**Choice of the strain along [001] under uniaxial stress for a given band gap of SnS2 (I4/m)**

At which strain along [001] under uniaxial stress does the band gap of SnS2 (I4/m) reach 0.209 eV, within 0.010 eV? We answer this with PBEsol calculations in GPAW. Calculations can be done at -1.5, -0.75, 0, +0.75 and +1.5 % only.

First run: 0 %, giving 0.255 eV. The value is too high, and the direction is not yet known. A run at -1.5 % gives 0.359 eV. Drawing a straight line through the last two results gives about +0.66 %. At +0.75 %, the nearest setting, the result is 0.203 eV. The target is met within the tolerance, and the search is complete.